Among 13 crystals that contain nitrogen, which one reaches a longitudinal speed of sound of 8.963 km/s within 0.100 km/s? MACE-MPA-0 calculations in MACE test one candidate at a time.

The table lists the known mean atomic mass of every candidate.

| candidate | structure | mean atomic mass (u) |
|---|---|---|
| Sc3AlN4 | P-6m2 | 27.2 |
| Nb2MoCN2 | P-6m2 | 53.6 |
| Zr3C2N | P-3m1 | 52.0 |
| Sc5GaN6 | P-3m1 | 31.5 |
| Ge3N2O3 | Cmc2_1 | 36.7 |
| Y3ScGaInN6 | Cm | 48.4 |
| Ti3VCN3 | Amm2 | 31.1 |
| Hf2Mo2CN3 | P3m1 | 75.4 |
| Zr3Sn3N8 | R3 | 53.0 |
| Al8As4P3N | R3m | 38.9 |
| Zr2VCN2 | I4mm | 45.6 |
| TiNbMo2N4 | Cm | 48.6 |
| Ti6NO2 | P-31m | 37.0 |

Among crystals that contain nitrogen, a higher mean atomic mass has mostly gone with a lower longitudinal speed of sound in earlier results, and the search uses this as a guide.

The first candidate is Ti3VCN3, with a longitudinal speed of sound of 9.565 km/s. Too high, so the search moves to a higher mean atomic mass. The choice is Ge3N2O3, with 36.7 u, which gives 6.608 km/s. By a linear estimate, the target lies at a mean atomic mass of about 32.2 u. The next candidate is Sc5GaN6, nearest at 31.5 u, with a result of 9.020 km/s. Its result meets the target of 8.963 km/s within the tolerance, and the search among the crystals ends.